### Finding the right pressure for the effective electron mass of AlB2N3 (Cm)

The aim was an effective electron mass of 0.960 mₑ for AlB2N3 (Cm), within 0.007 mₑ, by adjusting the pressure. All runs were LDA calculations in CP2K 2026.2. The crystal structures themselves come from an earlier relaxation with r2SCAN+rVV10. The set-up only allows runs at 0, 1.5, 3 and 4.5 GPa, so I can't check any intermediate values.

Starting at 1.5 GPa, I obtained 0.913 mₑ. Since the result is below the target and one run says nothing about the direction, I ran a second calculation at 4.5 GPa, which came to 0.823 mₑ. A straight line through the last two runs reaches the target at about -0.1 GPa. The nearest available setting is 0 GPa, which gave 0.959 mₑ. That falls within the tolerance, so no further runs were needed.